At which strain along [111] under uniaxial stress does the band gap of AlB3P4 (P-43m) reach 0.62 eV, within 0.02 eV? Calculations with LDA in GPAW can answer this. Runs were possible at a fixed set of settings only. These were 0, +1.5, +3 and +4.5 %.

At 0 %, the calculation gives 0.80 eV.
The search began at an extreme setting. The result came out too high. Only settings on one side can bring it down, so +1.5 % is next. The new value is 0.75 eV.
A linear estimate puts the target at roughly +5.4 %. We try +4.5 %, the nearest setting, and get 0.50 eV.
Draw a straight line through the last two points. It reaches the target near +3.1 %. At +3 %, the nearest option, the result is 0.62 eV.
This is close enough to the target of 0.62 eV. The search stops after four runs.

Here are all the runs from this search, in the order they were carried out.

```
strain (%)  band gap (eV)
0                    0.80
1.5                  0.75
4.5                  0.50
3                    0.62
```